Which of 12 crystals that contain silver has an effective electron mass of 0.309 mₑ, within 0.030 mₑ? The effective electron mass is calculated with LDA in Quantum ESPRESSO, one candidate at a time. The table lists the band gap of each candidate, taken from earlier calculations.

```
candidate            structure  band gap (eV)
Ag3AuS2                    R32            0.9
AgBiF4                    R-3m            2.1
AlAgTe2                  I-42d            1.1
La2Ag2Ge3O10            I4/mmm            0.4
TaAgO3        cubic perovskite            1.6
Ag2Se                    Pn-3m            1.5
AlInAg2Te4                 I-4            0.5
Cs2YAgF6                 Fm-3m            3.0
LiTaNbAgO6                  R3            2.0
YInAg2Te4                  I-4            1.0
AlAgO2                    R-3m            1.0
AgCl                 rock salt            0.6
```

Among crystals that contain silver, a larger band gap has mostly gone with a larger effective electron mass in earlier results. The choice of candidates follows this. For the first candidate, YInAg2Te4, the calculated effective electron mass is 0.187 mₑ. A value below the target calls for a larger band gap. The choice is AlAgTe2, whose band gap is 1.1 eV, and its result is 0.099 mₑ. The result for AlAgTe2 moved away from the target, against the rule of thumb. The band gap is evidently not all that counts. The search continues. Since the value is too low, the search moves to a larger band gap. Ag2Se, with 1.5 eV, gives 0.266 mₑ. By a linear estimate from the last two results, the target corresponds to a band gap near 1.6 eV. TaAgO3, with 1.6 eV, is the closest remaining candidate and gives 0.329 mₑ. The result matches the target of 0.309 mₑ within the tolerance. This crystal is the one looked for.